In this exercise, we search 8 crystals of four elements for one with an effective hole mass of 0.37 mₑ, to within 0.06 mₑ. Each candidate is calculated separately with WC in FLEUR. The atomic positions and cell shapes were relaxed with PBE first. We start from the band gap of each candidate, which earlier calculations provide. The values are collected below.

| candidate | structure | band gap (eV) |
|---|---|---|
| ZnPbTeSe | R3m | 0.625 |
| HfSiSn2O8 | P-1 | 2.281 |
| CaGaGeH | P3m1 | 0.382 |
| YSc2InN4 | I-4m2 | 0.734 |
| ScAl2GaN4 | P3m1 | 2.727 |
| GePb2SeS2 | P3m1 | 0.428 |
| Mg2TiSiO6 | R3 | 3.368 |
| Cs2AgAsCl6 | Fm-3m | 1.201 |

To choose the next candidate, we use a trend seen in earlier results for crystals of four elements: those with a larger band gap mostly have a larger effective hole mass.

For GePb2SeS2, our first candidate, the calculation gives 0.19 mₑ.

The result is below the target. We therefore pick a crystal with a larger band gap, ZnPbTeSe (0.625 eV), and get 0.40 mₑ.

This lies within the tolerance of the target, so we have found our crystal.